The question was at which biaxial strain in the (100) plane the minimum direct gap of KNbO3 (Amm2) would be 4.43 eV, with a tolerance of 0.03 eV. It was answered by runs with HSE06@PBE in GPAW. Before these calculations, all structures had been relaxed using PBEsol. At no setting other than -1, 0, +1 and +2 % was a run possible.

The run at 0 % came first and gave 4.63 eV. The value lay above the target. Since a single run gave no direction, a second was made at +2 %, giving 5.03 eV. A straight line through the last two runs reached the target at about -1.0 %. The nearest available setting, -1 %, gave 4.43 eV. This was within the tolerance, and the search ended.